The question addressed here is at which pressure the lattice parameter a of SrNi2Ge2 (I4/mmm) reaches 4.15 Å, within 0.01 Å. It is answered by PBE calculations in Quantum ESPRESSO. The available runs are restricted to 0, 3, 6 and 9 GPa, and no intermediate settings can be computed.

A first calculation at 0 GPa gives 4.19 Å.

The current value is too high. It is known that pressure usually shortens the lattice parameters. The search therefore moves to 3 GPa, which yields 4.15 Å.

This value meets the target of 4.15 Å within the tolerance, and no further run is needed.